### Finding the pressure at which MgO (rock salt) reaches a target band gap

To find the pressure at which the band gap of MgO (rock salt) is 5.6 eV, within 0.1 eV, I ran a series of calculations with PBEsol in the unnamed plane-wave code. I should add that I can only run the calculations at 0, 5, 10 and 20 GPa and at nothing in between.

To begin with I tried 0 GPa, which gave 4.6 eV. With the first run at the very end of the range and its value too low, there was just one direction left to go. 10 GPa came next and gave 5.2 eV. A linear estimate from the last two runs gives roughly 16.7 GPa, and since 20 GPa is the nearest available setting, I ran that and obtained 5.7 eV. This run, at 20 GPa, gave 5.7 eV, which is close enough to 5.6 eV, and so three runs were enough.